The aim was to find the shear strain between [1-100] and [11-20] at which the mean nearest-neighbour distance of GaInAsP (P3m1) reached 2.5025 Å, within 0.0010 Å. Each run was a PBE calculation in VASP 6.6.1. Only 0, +1.8, +3.6 and +5.4 % were available as settings for the runs.

The first run, at 0 %, gave 2.5101 Å. The value from the first run, made at the edge of the available settings, was too high. This left settings on one side only. +3.6 % came next and gave 2.4990 Å.

The straight line through the two latest points met the target at about +2.5 %. At +1.8 %, the nearest available setting, the result was 2.5044 Å. Between the adjacent settings +1.8 % and +3.6 %, the result passed through 2.5025 Å without either value landing within the tolerance. The recorded best was +1.8 %, with 2.5044 Å. On a straight line between the two results, the target would be reached at about +2.4 %.